### Which share of Hf replaced by Zr brings Hf6CN5 (C2/m) to the desired density

Using PBEsol in VASP 6.6.1, I searched for the share of Hf replaced by Zr at which the density of Hf6CN5 (C2/m) equals 12.564 g/cm³, within a tolerance of 0.300 g/cm³. The calculations can only be carried out at 0, 16.7, 66.7, 83.3 and 100 %, so the answer is limited to these settings.

A first run at 66.7 % gave a value of 9.425 g/cm³.

The result is too low, but a single run cannot indicate the direction. A second run at 16.7 % gave 12.761 g/cm³.

With this result the target is met within the tolerance, after two runs.

Interpolating between the runs, exactly 12.564 g/cm³ would be reached at about 19.7 %.